# Strain along [001] under uniaxial stress needed for a chosen Fermi velocity in TiW (Cmmm)

Goal: find the strain along [001] under uniaxial stress that gives TiW (Cmmm) a Fermi velocity of 3.99 ×10⁵ m/s, to within 0.01 ×10⁵ m/s. Each run is an r2SCAN calculation in Quantum ESPRESSO. Geometries were taken from an earlier relaxation with PBE. Calculations exist for 0, +1.2, +2.4 and +3.6 % and for no other settings.

A first calculation at 0 % returns 4.08 ×10⁵ m/s. After a first run at the end of the range that came out too high, only one direction is left. +2.4 % gives 3.99 ×10⁵ m/s. The value is close enough. The search ends after two runs.